# Searching among crystals with the rock-salt structure for a chosen elastic constant C11

One at a time, 15 crystals with the rock-salt structure are examined with PBEsol in VASP to find a crystal whose elastic constant C11 comes to 490.49 GPa, within 30.00 GPa. Each candidate's mean nearest-neighbour distance is known from earlier work of this kind and is shown in the following table.

```
candidate  mean nearest-neighbour distance (Å)
AgCl                                      2.72
CdSe                                      2.82
SnTe                                      3.15
TaN                                       2.19
MoC                                       2.16
CoH                                       1.82
MnO                                       2.17
PtS                                       2.49
KI                                        3.51
ThS                                       2.83
ZrC                                       2.34
SrTe                                      3.31
BaO                                       2.77
EuS                                       2.86
MgO                                       2.10
```

For crystals with the rock-salt structure, earlier work suggests a general tendency: where the mean nearest-neighbour distance is larger, the elastic constant C11 is mostly lower. The search makes use of this.

The first candidate is TaN, whose elastic constant C11 comes out as 781.60 GPa.

Since the value is too high, the next candidate should have a larger mean nearest-neighbour distance. CdSe, with 2.82 Å, gives 124.60 GPa.

The target should lie near a mean nearest-neighbour distance of 2.47 Å, by a straight line through the last two results. PtS has 2.49 Å, the nearest value left. The calculation gives 318.47 GPa.

Too low, then. Moving to a smaller mean nearest-neighbour distance leads to ZrC (2.34 Å), for which the calculation returns 499.54 GPa.

The result identifies this crystal as the one sought, which concludes the search.